# Choosing among crystals that contain cobalt to match a set Fermi velocity

The question here is which of 11 crystals that contain cobalt has a Fermi velocity of 3.74 ×10⁵ m/s, to within 0.08 ×10⁵ m/s. We calculate the Fermi velocity for one candidate at a time with MS-B86bl in VASP.

The mean nearest-neighbour distance of each candidate is already known from earlier calculations and is listed below.

| candidate | mean nearest-neighbour distance (Å) |
|---|---|
| TaAlCoRu (P4mm) | 2.596 |
| AlCoNiIr (Pmmm) | 2.546 |
| Co3Pt (Cu3Au type) | 2.585 |
| TaAlCoPt (P4mm) | 2.538 |
| VCo3 (Cu3Au type) | 2.460 |
| VCo (CsCl type) | 2.503 |
| MnCo2Pb (Heusler) | 2.629 |
| MnCo (CsCl type) | 2.458 |
| ZrCo (CsCl type) | 2.774 |
| TaAlCoIr (P4mm) | 2.551 |
| CoSi (CsCl type) | 2.399 |

Among crystals that contain cobalt, a larger mean nearest-neighbour distance has mostly gone with a higher Fermi velocity in earlier results. We use this to choose the next candidate.

The search begins with MnCo2Pb, giving 4.20 ×10⁵ m/s.

Too high, then, so we look for a smaller mean nearest-neighbour distance and pick Co3Pt (2.585 Å). The result is 4.23 ×10⁵ m/s.

Against the rule of thumb, Co3Pt ends up further from the target. The mean nearest-neighbour distance is therefore only part of the picture, and the search continues. Since the value is too high, a crystal with a smaller mean nearest-neighbour distance comes next. That is TaAlCoPt, at 2.538 Å, and it yields 3.75 ×10⁵ m/s.

That makes this the crystal we were after, and the search is complete.